## A crystal of required defect formation energy, sought among barium vacancies

Which of 12 barium vacancies has a defect formation energy of 2.2 eV, within 0.1 eV? The defect formation energy is calculated for one candidate at a time with PET-MAD-S 1.6 in UPET. The table below lists the maximum shift of a host atom for each candidate, taken from earlier calculations.

```
candidate,crystal structure,defect,max. shift of a host atom (Å)
Ba2ScPbO6,Fm-3m,"Ba vacancy, cell of 29 atoms",0.14
BaAu2,P6/mmm,"Ba vacancy, cell of 35 atoms",0.08
BaCuAs,P6_3/mmc,"Ba vacancy, cell of 23 atoms",0.08
BaRu2As2,I4/mmm,"Ba vacancy, cell of 24 atoms",0.12
BaAlGe,P-6m2,"Ba vacancy, cell of 23 atoms",0.12
BaSrSi4,P2/m,"Ba vacancy, cell of 23 atoms",0.09
BaNbO3,cubic perovskite,"Ba vacancy, cell of 39 atoms",0.05
BaHg,CsCl type,"Ba vacancy, cell of 31 atoms",0.15
BaRh2As2,I4/mmm,"Ba vacancy, cell of 24 atoms",0.16
Ba2SiGe,Amm2,"Ba vacancy (next to 8 Ba, 4 Ge and 3 Si), cell of 27 atoms",0.19
BaAl4,I4/mmm,"Ba vacancy, cell of 24 atoms",0.05
Ba3C,P6_3/mcm,"Ba vacancy, cell of 23 atoms",0.41
```

Among barium vacancies, a larger maximum shift of a host atom has mostly gone with a lower defect formation energy in earlier results, and the choice is guided by this.

Starting with the Ba vacancy in BaAu2, one obtains 3.8 eV. The value lies above the target, so the Ba vacancy in Ba2ScPbO6, whose maximum shift of a host atom of 0.14 Å is larger, is calculated next, giving 10.5 eV. Contrary to the rule of thumb, the Ba vacancy in Ba2ScPbO6 lies further from the target, which shows that the maximum shift of a host atom is not all that counts. With the result above the target, the Ba vacancy in Ba3C follows, having a maximum shift of a host atom of 0.41 Å, which is larger. Its result is 1.4 eV. The value lies below the target, so the Ba vacancy in Ba2SiGe, whose maximum shift of a host atom of 0.19 Å is smaller, is calculated next, giving 2.1 eV. This crystal meets the target within the tolerance and is the one sought, found after four runs.